For CuPd2Sn (Pmmm), we search for the share of Pd replaced by Ni that brings the density of states near the Fermi level to 0.50 states/eV per atom, within 0.01 states/eV per atom. Each run uses optB86b-vdW in VASP. A relaxation with r2SCAN precedes these calculations and supplies the structures. Only the settings 0, 25, 62.5, 87.5 and 100 % are available for a run, and the search stays within them.

Starting at 0 %, we find 0.46 states/eV per atom. The search starts at the end of the available range, but the value there is too low. As a result, every remaining candidate lies on one side, and 25 % comes next. It yields 0.50 states/eV per atom. This lies within the tolerance, so the search stops after two runs.